Here is the question. At which pressure does the minimum direct gap of Ge3Sn5O8 (Cm) reach 1.536 eV, within 0.010 eV? We answer it with rev-vdW-DF2 calculations in VASP. Nothing between the listed points is computed. The available settings are 0, 0.5, 1 and 1.5 GPa.

The first run is at 0 GPa. It gives 1.630 eV. With the extreme setting yielding an excessive value in the first run, the remaining candidates all lie on a single side. The subsequent calculation at 1 GPa returns 1.556 eV. From a straight line through the last two runs, the target sits at roughly 1.27 GPa. Running at 1.5 GPa, the closest option, gives 1.507 eV. Look at 1 GPa and 1.5 GPa, which sit next to each other. The target 1.536 eV falls between their results. But neither one is close enough. Of the two, 1 GPa comes closest, at 1.556 eV. Drawing a line between them, we would hit the target near 1.20 GPa.